Which share of S replaced by Se gives Sb2S3 (single layer) a lattice parameter b of 13.738 Å, within 0.008 Å? This is determined with LDA in VASP. No settings other than 0, 16.7, 50, 83.3 and 100 % are available for runs.

The search starts at 100 %, with a result of 13.988 Å. The result of the first run, made at an end of the range, is too high. Only settings on one side are left, and 83.3 % comes next, giving 13.914 Å. The last two runs, joined by a straight line, put the target at about 44 %. The run at 50 %, nearest available, gives 13.846 Å. Going further, to 16.7 %, gives 13.764 Å. A linear estimate through the last two results gives about 6 %. Nearest available is 0 %: 13.744 Å. The result is within the tolerance, and the search stops.

Each run described above appears in the following table, in chronological order.

```
share replaced (%),b (Å)
100,13.988
83.3,13.914
50,13.846
16.7,13.764
0,13.744
```